Here's a search through 11 crystals that contain zinc for a formation energy of -2.01 eV/atom (tolerance 0.09 eV/atom). Each formation energy is a vdW-DF-cx calculation in SIESTA, done one candidate at a time. For each candidate, the mean atomic mass is already available:

\begin{tabular}{lr}
\hline
candidate & mean atomic mass (u) \\
\hline
Mg3Zn2O5 (R-3m) & 28 \\
ZnSnN2 (P-6m2) & 53 \\
Zn3In2Ni3 (Pmm2) & 75 \\
Mg2Zn5O7 (R3m) & 35 \\
CaZnTe2 (R-3m) & 90 \\
Cu2ZnSnSe4 (I-42m) & 78 \\
Zn2BrN (P3m1) & 56 \\
ZnCdBi4 (F222) & 169 \\
Zn4SiSnO8 (F-43m) & 38 \\
CaZn2Cu3 (Cmmm) & 60 \\
ZnPbSeS (R3m) & 96 \\
\hline
\end{tabular}

Earlier results for crystals that contain zinc show that a higher mean atomic mass mostly goes with a higher formation energy, so that's a useful guide for picking the next candidate.

1. I started with CaZn2Cu3, which gives -0.20 eV/atom.
2. That's too high, so next is a crystal with a lower mean atomic mass: Mg3Zn2O5, at 28 u. It gives -2.38 eV/atom.
3. From the last two results, a linear estimate gives a mean atomic mass of about 33 u. Of the remaining crystals, Mg2Zn5O7 is nearest with 35 u. Its result is -2.02 eV/atom.

This one meets the target of -2.01 eV/atom, so the search ends here after three runs.